Calculations with HSEsol in VASP are used to find out which share of As replaced by P brings the band gap of InAs (zinc blende) to 0.63 eV, to within 0.04 eV. For the relaxation of the crystal structures, PBE was used, a different method from the one behind these values. No settings other than 25, 50, 75 and 100 % can be used in the calculations.

The value at 75 %, the first setting tried, is 0.90 eV. The result lies above the target, but with only one run it is not clear which way to move. A second run at 100 % gives 1.19 eV.

Following a straight line through the last two points, the target should be reached at about 52 %. At 50 %, the closest setting available, the result is 0.61 eV. This result is close enough to the target of 0.63 eV, and the search stops after three runs.

For reference, the runs described so far are summarised below in the order in which they were done.

| share replaced (%) | band gap (eV) |
|---|---|
| 75 | 0.90 |
| 100 | 1.19 |
| 50 | 0.61 |